## Tuning the work function of VSiC2 (R3m) by thickness of a film with (11-20) faces

Runs with PBEsol in VASP search for the thickness of a film with (11-20) faces that brings the work function of VSiC2 (R3m) to 4.580 eV, within 0.010 eV. At 4.6, 6.2, 7.7 and 9.2 Å a run is possible, and at no other setting.

Starting at 9.2 Å yields 4.517 eV. Run one took an extreme setting and fell short. Settings on one side are all that is left. Trying 6.2 Å gives 4.576 eV. With 4.576 eV, the run at 6.2 Å meets the target. This took two runs in all.